This section searches 14 crystals of four elements for one with a minimum direct gap of 1.5 eV to within 0.2 eV, calculating the minimum direct gap of each candidate in turn with PBE in VASP 6.6.1. Values of the mean nearest-neighbour distance from earlier calculations are given for each candidate in the table below.

<table>
<tr><th>candidate</th><th>structure</th><th>mean nearest-neighbour distance (Å)</th></tr>
<tr><td>YAlIn2N4</td><td>Pm</td><td>2.0585</td></tr>
<tr><td>Mg3ZnTe3Se</td><td>R3m</td><td>2.6813</td></tr>
<tr><td>LuScB2O6</td><td>R-3</td><td>1.5514</td></tr>
<tr><td>LaGaB2O6</td><td>R3</td><td>1.5542</td></tr>
<tr><td>LuSc2AlO6</td><td>R3</td><td>2.0060</td></tr>
<tr><td>Sr2ZrHfO6</td><td>I4/m</td><td>2.1966</td></tr>
<tr><td>SrIn2SbP</td><td>P6_3mc</td><td>2.8634</td></tr>
<tr><td>ScGaIn2O6</td><td>P-6m2</td><td>2.0594</td></tr>
<tr><td>TiTaAlO6</td><td>P4_2nm</td><td>1.9414</td></tr>
<tr><td>MgPb4Se2S3</td><td>Cm</td><td>2.8190</td></tr>
<tr><td>Sc2ZrSiO7</td><td>Cm</td><td>1.8410</td></tr>
<tr><td>SrZrAg2Te4</td><td>Cmm2</td><td>2.8409</td></tr>
<tr><td>Cs2RbSn3I9</td><td>P-3m1</td><td>3.3929</td></tr>
<tr><td>LiLaTiO4</td><td>P4/nmm</td><td>2.0358</td></tr>
</table>

In earlier results for crystals of four elements, mean nearest-neighbour distance and minimum direct gap mostly move in opposite directions, with a larger mean nearest-neighbour distance corresponding to a smaller minimum direct gap. Candidates are chosen accordingly.

LiLaTiO4 is taken first. Result: 2.4 eV.

Since the result exceeds the target, the search turns to ScGaIn2O6, whose mean nearest-neighbour distance is larger, at 2.0594 Å. Its result is 1.8 eV.

The result is too high. Mg3ZnTe3Se, with a larger mean nearest-neighbour distance of 2.6813 Å, follows and gives 1.7 eV.

This is within the tolerance of the target, so this crystal is the one sought.